For Co3IrSi4 (R3) I wanted the strain along [0001] under uniaxial stress at which the mean nearest-neighbour distance reaches 2.3412 Å, within 0.0006 Å. I searched for it with PBE calculations in the unnamed plane-wave code. The settings are limited to -1, 0, +1 and +2 %, so any run has to use one of them.

The first run, at +2 %, gave 2.3525 Å. At this point the result was too high. It is known that stretching a crystal usually moves its atoms apart, and that told me which side to search on. The next setting was 0 %, with a result of 2.3448 Å. Following a straight line through the last two runs leads to about -0.9 %. The nearest available setting, -1 %, gave 2.3409 Å. Since this lies within the tolerance, no further runs were needed. The search took three runs in total.